## Control of the volume per atom of Zr2Al4C5 (R-3m) by biaxial strain in the (0001) plane

At which biaxial strain in the (0001) plane does the volume per atom of Zr2Al4C5 (R-3m) reach 12.03 Å³, within 0.03 Å³? We answer this with r2SCAN calculations in VASP. Calculations are available only at -1.5, -0.75, 0, +0.75 and +1.5 %.

Starting at −0.75 % gives 11.87 Å³. With the value too low, the next step follows from physics: stretching a crystal usually gives it more volume. Hence +0.75 %, giving 12.15 Å³. The last two results, joined by a straight line, meet the target near +0.11 %. At 0 %, the closest available setting, the value is 12.01 Å³. This meets the target of 12.03 Å³ within tolerance, ending the search after three runs.